The question was at which pressure the volume per atom of NaTaN2 (R-3m) reaches 11.070 Å³, within 0.040 Å³. It was answered by calculations with PBEsol in VASP. The answer has to be looked for among 0, 2.5, 5, 7.5 and 10 GPa, since runs are possible at these settings only.

The search was started at 0 GPa, where 11.821 Å³ was obtained.
So far the value is too high. The next setting, 2.5 GPa, was picked on the side indicated by the fact that pressure lowers the volume per atom, and it gave 11.610 Å³.
By a linear estimate through the last two runs, about 8.9 GPa would be needed. At 10 GPa, the nearest setting available, 11.079 Å³ was obtained.
With this result the target of 11.070 Å³ is reached within the tolerance, and the search was ended after three runs.